# A target band gap among crystals of three elements

This search looks through 14 crystals of three elements for a band gap of 5.0 eV, within 0.3 eV. I ran GLLB-SC calculations in GPAW 26.7.0 for one candidate after another. The crystal structures were relaxed beforehand with r2SCAN. The table below lists the mean atomic mass of each candidate, which was already known.

```json
[
  {"candidate": "HfSiO4", "structure": "F-43m", "mean atomic mass (u)": 45.10},
  {"candidate": "BaTeF6", "structure": "Fdd2", "mean atomic mass (u)": 47.36},
  {"candidate": "Sc3AlN4", "structure": "P-43m", "mean atomic mass (u)": 27.23},
  {"candidate": "SrCaS2", "structure": "P4/mmm", "mean atomic mass (u)": 47.95},
  {"candidate": "ZnCd5Se6", "structure": "P3m1", "mean atomic mass (u)": 91.77},
  {"candidate": "InTlS2", "structure": "R-3m", "mean atomic mass (u)": 95.83},
  {"candidate": "AlAgS2", "structure": "R-3m", "mean atomic mass (u)": 49.74},
  {"candidate": "Mg4Te3Se", "structure": "I-42m", "mean atomic mass (u)": 69.87},
  {"candidate": "Al2SiO5", "structure": "Cmcm", "mean atomic mass (u)": 20.26},
  {"candidate": "GaAlP2", "structure": "P-4m2", "mean atomic mass (u)": 39.66},
  {"candidate": "Ca2OF2", "structure": "Cmmm", "mean atomic mass (u)": 26.83},
  {"candidate": "Zn2TeS", "structure": "Cm", "mean atomic mass (u)": 72.60},
  {"candidate": "KClO3", "structure": "R3m", "mean atomic mass (u)": 24.51},
  {"candidate": "TiPdSn", "structure": "half-Heusler", "mean atomic mass (u)": 91.00}
]
```

Among crystals of three elements, earlier results indicate that a higher mean atomic mass usually comes with a smaller band gap. This tells me which candidate to try.

1. I began with InTlS2, whose band gap I calculated as 1.4 eV.
2. The result is below the target. Next came Mg4Te3Se, with a lower mean atomic mass of 69.87 u, which gave 4.3 eV.
3. To bring the value up, I picked SrCaS2, with a lower mean atomic mass (47.95 u), and got 4.8 eV.

That matches the target of 5.0 eV within the tolerance, so this is the crystal I was after.